This section determines the biaxial strain in the (0001) plane at which the volume per atom of Mg2SiGeO6 (R3) reaches 9.18 Å³, within 0.01 Å³. The answer is obtained from LDA calculations in VASP. The available runs are restricted to the settings 0, +0.5, +1 and +1.5 %.

The first run, at 0 %, gives 9.05 Å³.

As the current value is too low and stretching a crystal usually gives it more volume, the search moves to +1 %. The result there is 9.18 Å³.

This meets the target within the tolerance, and the search is concluded.